We search 12 films that contain arsenic for one with an ionisation energy of 5.362 eV to within 0.030 eV. Candidates are calculated one after another using PBEsol in Quantum ESPRESSO. As a starting point, the table below gives the band gap of each candidate, taken from earlier calculations.

```
candidate         crystal structure                     film  band gap (eV)
AlGa4AsP4(100)                 Imm2                    5.8 Å           0.25
In3As2P(110)                 C222_1                   11.4 Å           0.96
Ga4SbAs3(010)                    Cm                    4.1 Å           1.57
GaInBAs3(11-20)                P3m1                    7.8 Å           0.71
In3Sb2As(11-20)                P3m1                    9.0 Å           0.73
In2SbAs(110)                      –   9 Å, Sb at the surface           0.60
CdSnAs2(110)                  I-42d                    8.6 Å           0.60
InAs(110)                         –   9 Å, As at the surface           0.83
AlGa2In2As5(100)               Imm2                    4.1 Å           1.28
NaAsHF5(001)                      –    8 Å, H at the surface           5.57
Al2BAs3(010)                      –  11 Å, As at the surface           0.52
GaInAsP(010)                     Pm                   14.2 Å           0.95
```

In films that contain arsenic, as earlier results show, those with a larger band gap mostly also have a higher ionisation energy. The search is directed accordingly.

The first candidate is Al2BAs3(010), with an ionisation energy of 4.619 eV.

With the result below the target, we continue with Ga4SbAs3(010), whose band gap is larger at 1.57 eV. It gives 5.370 eV.

With this result, the crystal sought has been found, after two runs in total.